The target is a density of 5.66 g/cm³ for HfTi3Si4 (Pm), within 0.02 g/cm³. The setting to vary is the biaxial strain in the (001) plane. Each run uses PET-MAD-S 1.6 in UPET 0.3.1. The available settings are -1.5, 0, +1.5 and +3 %. No others can be used.

The first run is at 0 %. It gives 5.86 g/cm³.
The value so far is too high. We know that stretching a crystal usually lowers its density. The next setting is therefore +1.5 %. It gives 5.76 g/cm³.
A straight line through the last two runs reaches the target at about +3.0 %. The nearest available setting is +3 %. It gives 5.66 g/cm³.
This is within the tolerance. The search ends.